Task: which of 12 crystals of three elements has a longitudinal speed of sound of 5.4 km/s, within 0.2 km/s? We calculate the longitudinal speed of sound with SevenNet-l3i5 in SevenNet, one candidate at a time. Earlier calculations give the mean nearest-neighbour distance of each candidate. The table lists them.

```
candidate     structure  mean nearest-neighbour distance (Å)
V4CN3             Pm-3m                                2.064
Si2GeC            P-4m2                                2.071
MnAlPb           P4/nmm                                2.629
GaInSe2          P4/mmm                                2.874
HfFe2W           P4/mmm                                2.629
Si3Ge3Sn2          P3m1                                2.492
Cu3Pd3Sn2          Pmm2                                2.697
Hf4TiC5            R-3m                                2.286
CoPdGe2            P2_1                                2.398
AlCoRu     half-Heusler                                2.469
TiAlN2            P-4m2                                1.936
CoCu2Pt             R3m                                2.557
```

For crystals of three elements, earlier results show that a larger mean nearest-neighbour distance mostly goes with a lower longitudinal speed of sound. We use this to pick the next candidate. The first candidate is GaInSe2. The calculation gives 3.5 km/s. This falls short. We try CoCu2Pt, with a smaller mean nearest-neighbour distance of 2.557 Å. It gives 4.6 km/s. A straight line through the last two results reaches the target at a mean nearest-neighbour distance of about 2.326 Å. The nearest remaining candidate is Hf4TiC5, with 2.286 Å. We get 6.5 km/s. The linear estimate for the mean nearest-neighbour distance is about 2.443 Å. No crystal left matches it exactly. AlCoRu comes closest with 2.469 Å and gives 5.5 km/s. So this crystal is the one we wanted. We stop.